Matching a required change in volume per atom within point defects in crystals that contain platinum

Among 9 point defects in crystals that contain platinum, I looked for one with a change in volume per atom of -1.787 % to within 0.100 %, running PBE+D3(BJ) in the unnamed plane-wave code on one candidate after the other. Earlier calculations already provide the distance to the site's neighbours of all candidates:

```
candidate  crystal structure                      defect  mean distance to neighbours (Å)
Pt3Se4S2               P-3m1  Rh-doped, cell of 36 atoms                            2.477
Pt2TeSeS2                 Pm  Sb-doped, cell of 48 atoms                            2.650
Pt5Se8S2               P-3m1  Cl-doped, cell of 60 atoms                            2.564
Pt4TeSe6S               P3m1  Cl-doped, cell of 48 atoms                            2.589
Pt2TeSe2S                 Pm   N-doped, cell of 24 atoms                            2.183
ZrPtSe2S2              P-3m1   P-doped, cell of 48 atoms                            2.555
PtTeSe                  P3m1                     11.1% P                            2.455
PtSeS                   C2/m                    8.33% Sb                            2.626
PtSe2              CdI2 type  Te-doped, cell of 27 atoms                            2.634
```

For point defects in crystals that contain platinum, earlier results link a larger distance to the site's neighbours to a larger change in volume per atom in most cases. This is used to pick the next candidate. I started with PtSeS with 8.33% Sb and got a change in volume per atom of 2.952 %. That is too high, so the next pick has a smaller distance to the site's neighbours: N-doped Pt2TeSe2S, with 2.183 Å. It gives -1.820 %. That result is within the tolerance of the target, so this is the crystal the search was after.